I need the strain along [100] under uniaxial stress at which Ga2PN (P-4m2) has a maximum zone-centre phonon frequency without LO shift of 483.9 cm⁻¹, with a tolerance of 1.0 cm⁻¹. To find it I ran PBE calculations in Quantum ESPRESSO at several settings. Only the following settings can be run: -3.6, -2.4, -1.2 and 0 %.

Starting point: 0 %, with a result of 477.6 cm⁻¹.

I began at one end of the available settings. The value was too low, so the only settings left to try were on one side, and I continued with -2.4 %. It gave 490.5 cm⁻¹.

A linear estimate from the last two points puts the target near -1.2 %. I ran the closest setting, -1.2 %, and got 484.3 cm⁻¹.

This is close enough to the target of 483.9 cm⁻¹, and the search ends after three runs.